Calculations with PBEsol in the unnamed code are run on 12 crystals of space group P3m1 that contain nitrogen in turn. The aim is a minimum optical phonon frequency of 151 cm⁻¹. The tolerance is 5 cm⁻¹.

The table below gives the known bulk modulus of each candidate. The values are taken from earlier calculations.

```
candidate,bulk modulus (GPa)
Al3GaIn2N6,170.59
TiMoN,246.85
MgTiN2,188.06
Ga2InAsN2,108.93
VWCN,368.58
TaVCN,322.20
TaMo2CN2,366.47
ZrHf2VN4,278.33
TaAlN2,214.31
Hf2NbCN2,282.57
Hf2NbC2N,276.11
ScAl5N6,187.36
```

In earlier results for crystals of space group P3m1 that contain nitrogen, the bulk modulus and the minimum optical phonon frequency mostly rise together. Candidates with a higher bulk modulus are therefore expected to have a higher minimum optical phonon frequency. This guides the choice. The search starts with Ga2InAsN2. The result is 66 cm⁻¹. The target is higher than this result. The next choice is TaAlN2, whose bulk modulus is higher, at 214.31 GPa. It gives 151 cm⁻¹. The target of 151 cm⁻¹ is met by this crystal. The search stops after two runs.